At which volume per atom does the pressure of I (Pm-3m) reach 5.5 GPa, to within 2.0 GPa? Calculations with LDA in VASP 6.6.1 answer the question. The available runs cover 16.072, 18.689, 32.892 and 37.377 Å³ and nothing in between.

The first run, at 18.689 Å³, gives 104.7 GPa. It is known that a smaller volume means a higher pressure. With the current value too high, the search moves to 37.377 Å³ and obtains 0.0 GPa. One result at 18.689 Å³ lies on one side of the target and one at 37.377 Å³ on the other, so we run at 32.892 Å³ in between and obtain 6.1 GPa. This result falls inside the tolerance, and the search stops here.